Locating a crystal with a given electron affinity among films that contain barium

An electron affinity of 2.745 eV is wanted, within 0.070 eV. The candidates are 15 films that contain barium. Each is calculated in turn, with PBE in Quantum ESPRESSO. The band gap of each candidate is known from earlier calculations. The values are listed below.

```
candidate         crystal structure    film  band gap (eV)
Ba2YNbO6(110)                 Fm-3m  12.0 Å          2.495
Ba4In2Te2S5(100)             P4/mbm   8.5 Å          2.035
BaCaZr2O6(100)                 Imm2   8.9 Å          3.538
BaHfBiSb(11-20)                 R3m   4.4 Å          0.801
BaSrZr2O6(100)                I-42m  11.8 Å          3.541
BaSeO4(100)                    Pnma   9.2 Å          3.573
BaSrO2(11-20)                  R-3m   9.6 Å          1.416
BaCd2Sb2(11-20)               P-3m1   7.3 Å          0.459
BaCd2TeC(11-20)                P3m1   4.4 Å          0.683
BaF2(111)                  fluorite  18.0 Å          6.110
Ba2SO(11-20)                   P3m1   4.6 Å          2.121
BaSrCl2F2(110)                 Imma   6.5 Å          5.004
Ba2PbO4(001)                 I4/mmm   6.7 Å          1.448
Ba3ZnP2S(110)                P4/mmm   6.6 Å          0.805
Ba3BiN(10-10)              P6_3/mmc   6.7 Å          0.453
```

The choice is guided by earlier results for films that contain barium. In these, a larger band gap mostly went with a smaller electron affinity.

The first candidate is Ba4In2Te2S5(100). Its electron affinity comes out as 2.864 eV.

The result is too high. A larger band gap is therefore sought. Ba2YNbO6(110) is chosen (2.495 eV), and it gives 2.742 eV.

The target of 2.745 eV is met by this crystal. The search stops here.